Finding the volume per atom that gives Cu (diamond) the wanted pressure

At which volume per atom does the pressure of Cu (diamond) reach -2.7 GPa, within 0.4 GPa? I ran BLYP calculations in the unnamed code to find out. For this check, the available settings are 18.005, 18.824, 19.642, 20.46, 21.279, 22.097 and 22.916 Å³, so the answer has to come from one of those.

The first calculation, at 21.279 Å³, gives -1.6 GPa. The value so far is too high. Since a smaller volume means a higher pressure, the next run goes to 22.097 Å³, which gives -2.8 GPa. This one is inside the tolerance, and the search ends with two runs. An interpolation between runs puts exactly -2.7 GPa at about 22.029 Å³.